Using r2SCAN in GPAW, we look for the thickness of a hydrogen-capped film with (111) faces that brings the band gap of C (diamond) to 2.989 eV, within 0.020 eV. The structures used here come from an earlier relaxation with PBE, not with the method of the present calculations. The runs can only be made at the following settings: 6.2, 10.3, 14.4 and 18.6 Å.

We start at 14.4 Å. This gives 3.051 eV.

The value is above the target. With only one run, the direction is not yet known, so we try 10.3 Å next, which gives 3.193 eV.

That step moved away from the target. We therefore go to the other side, to 18.6 Å, which gives 3.001 eV.

That is close enough to 2.989 eV, and no further runs are needed.